### Finding the biaxial strain in the (0001) plane that gives Mg (hcp) the strain normal to the plane I want

The aim is to locate the biaxial strain in the (0001) plane for which the strain normal to the plane of Mg (hcp) comes to 0.6 % within 0.1 %, using PET-OMAD-S in UPET 0.3.1. The calculations can only be done at -2, -1, +1 and +2 %, not at values in between.

At +2 %, the first result is -1.1 %.

The value so far is too low, and since a crystal that is stretched in a plane usually gets thinner across it, the next setting to try is -1 %, which gives 0.6 %. That falls within the tolerance, so no further runs are needed.